# The biaxial strain in the (100) plane at which Ga3InN4 (Cm) reaches the in-plane stress I was after

At which biaxial strain in the (100) plane does the in-plane stress of Ga3InN4 (Cm) come to 8.1 GPa, within 1.0 GPa? I tried to answer this with LDA calculations in VASP. I could only run the calculations at -3, -1.5, +1.5 and +3 %, so the answer has to come from those settings.

My first run, at -1.5 %, gives -6.0 GPa.

So far the value was too low. It is well established that more stretching needs more tensile stress, so the next setting to try was +1.5 %, and it gave 5.4 GPa.

Right direction, not far enough. The next run, at +3 %, gives 10.3 GPa.

The search finishes without a match. The target of 8.1 GPa falls between the results for the neighbouring settings +1.5 % and +3 %, yet both miss it by more than the tolerance. I would pick +3 %, at 10.3 GPa, as the closest, and a straight line between the two results crosses the target at roughly +2.3 %.